At which biaxial strain in the (0001) plane does the mean nearest-neighbour distance of LaRu3As2 (P6/mmm) reach 2.602 Å, within 0.001 Å? Calculations with PBEsol in VASP are used to answer this question. Within this study, a crystal can be computed at -1.6, -0.8, 0, +0.8 and +1.6 % only.

The search begins at -0.8 %, where the result is 2.598 Å. It is well established that stretching a crystal usually moves its atoms apart. As the current result was too low, the setting 0 % was the sensible next choice, and it returned 2.602 Å. This satisfies the requirement. The setting 0 % gives 2.602 Å, close enough to 2.602 Å, after two runs.